Target: a volume per atom of 12.564 Å³ for MgGeN2 (P2_1/c), within 0.020 Å³, set by biaxial strain in the (010) plane. Runs use revTPSS in VASP. The choice of setting is restricted to -2, -1, 0, +1 and +2 %.

The first run, at 0 %, gives 12.329 Å³. The current value is too low. It is known that stretching a crystal usually gives it more volume, so the search moves to +1 % and obtains 12.442 Å³. A straight line through the last two runs reaches the target at about +2.1 %. The nearest available setting, +2 %, gives 12.559 Å³. This meets the target within the tolerance, and no further runs are needed.